Our question is simple to state: what share of S replaced by Se brings the longitudinal speed of sound of LaS (rock salt) to 4.7 km/s, to within 0.1 km/s? Calculations with PBEsol in VASP will tell us. Runs are available at 0, 25, 50, 75 and 100 % and at no other settings.

To begin, we try 0 %. The result is 5.1 km/s. The value from the first run, made at the end of the range, is too high. The remaining settings all lie on one side, so 50 % comes next. It yields 4.7 km/s. This is within the tolerance of the target, so the search ends here after two runs.